Among 8 crystals that contain antimony, the task is to find a crystal whose band gap is 0.7 eV to within 0.1 eV. The band gap is calculated with r2SCAN+rVV10, in VASP 6.6.1, candidate by candidate. The geometries used were relaxed with PBEsol in advance. Known values of mean atomic mass for all candidates are as follows.

```
candidate,structure,mean atomic mass (u)
In5BiSb4,Cm,127.01
Al5GaSb6,Pm,77.93
Al4Sb3P,R3m,63.02
Mg3Sb2,P-3m1,63.29
NaAg4Sb2,R-3m,99.71
AlSb,zinc blende,74.37
InAlSb2,P-4m2,96.33
Cu2Sb,P4/nmm,82.95
```

In crystals that contain antimony, as earlier results show, a smaller band gap mostly accompanies a higher mean atomic mass. The search uses this as a guide. The first candidate is Mg3Sb2, with a band gap of 0.5 eV. The result falls short, so a lower mean atomic mass is tried: Al4Sb3P, at 63.02 u, gives 0.6 eV. The result is close enough to the target, and the search among crystals stops here.